### Candidate selection for a required maximum gap near the Fermi level among antimony-doped crystals

This memo sets out a search among 11 antimony-doped crystals for a maximum gap near the Fermi level of 0.501 eV within 0.080 eV, calculating one candidate at a time with PBEsol in VASP.

Previous calculations provide the distance to the site's neighbours for each candidate, as follows.

<table>
<tr><th>candidate</th><th>crystal structure</th><th>defect</th><th>mean distance to neighbours (Å)</th></tr>
<tr><td>Mg2SiGeN4</td><td>P2_1</td><td>Sb-doped, cell of 32 atoms</td><td>2.0749</td></tr>
<tr><td>MgCdTe2</td><td>R3m</td><td>Sb-doped, −2% biaxial strain in the (0001) plane, cell of 28 atoms</td><td>2.9897</td></tr>
<tr><td>Ge2SiN4</td><td>Imma</td><td>Sb-doped, cell of 28 atoms</td><td>2.0766</td></tr>
<tr><td>ZnSiAs2</td><td>I-42d</td><td>Sb-doped, cell of 32 atoms</td><td>2.6706</td></tr>
<tr><td>MgTiB2O6</td><td>R-3</td><td>Sb-doped, cell of 40 atoms</td><td>1.9971</td></tr>
<tr><td>ZnCdSiO4</td><td>I2_12_12_1</td><td>Sb-doped, cell of 28 atoms</td><td>1.9594</td></tr>
<tr><td>La2SiO5</td><td>P2_1/c</td><td>Sb-doped, cell of 32 atoms</td><td>1.9710</td></tr>
<tr><td>ZnCdTe2</td><td>P3m1</td><td>Sb-doped, cell of 36 atoms</td><td>2.7222</td></tr>
<tr><td>SiC</td><td>wurtzite</td><td>Sb-doped, cell of 48 atoms</td><td>2.3538</td></tr>
<tr><td>Al4AsP3</td><td>R3m</td><td>Sb-doped, cell of 32 atoms</td><td>2.5652</td></tr>
<tr><td>MgCdSeS</td><td>Pmm2</td><td>Sb-doped, cell of 24 atoms</td><td>2.7622</td></tr>
</table>

In antimony-doped crystals, earlier calculations show the maximum gap near the Fermi level tending to be smaller when the distance to the site's neighbours is larger. Candidates are chosen with this in mind.

1. First candidate: Sb-doped ZnCdSiO4, giving a maximum gap near the Fermi level of 1.204 eV.
2. The value exceeds the target. We therefore moved to Sb-doped Ge2SiN4, whose distance to the site's neighbours is larger at 2.0766 Å, and obtained 2.001 eV.
3. The result for Sb-doped Ge2SiN4 does not follow the trend with distance to the site's neighbours, so the distance to the site's neighbours is clearly not all that counts. Being too high, this points towards a larger distance to the site's neighbours. The candidate Sb-doped ZnCdTe2, with a distance to the site's neighbours of 2.7222 Å, gives 0.478 eV.

This is the crystal sought, and the search ends after three runs.